**The search for a given lattice parameter a among crystals with the zinc-blende structure**

Which of 9 crystals with the zinc-blende structure has a lattice parameter a of 4.4263 Å, within a tolerance of 0.0900 Å? To answer this, the lattice parameter a of individual candidates is calculated in turn with rVV10 in Quantum ESPRESSO 7.5.

The following table lists the known mean atomic mass of each candidate.

```
candidate  mean atomic mass (u)
SiC                       20.05
TaGe                     126.79
SiGe                      50.36
GeTe                     100.11
PbSe                     143.09
BP                        20.89
AlAs                      50.95
InP                       72.90
InN                       64.41
```

In selecting candidates, use is made of the observation, based on earlier results for crystals with the zinc-blende structure, that a higher mean atomic mass is mostly associated with a larger lattice parameter a. Starting with InN, the calculated lattice parameter a is 5.0804 Å. This value is too high, so a crystal with a lower mean atomic mass is considered next: BP, whose mean atomic mass is 20.89 u. It gives 4.5730 Å. The result is above the target, which points to a crystal with a lower mean atomic mass. For SiC, with a mean atomic mass of 20.05 u, the value obtained is 4.4016 Å. As this value is within the tolerance of the target, the search is concluded, and this crystal is the one sought.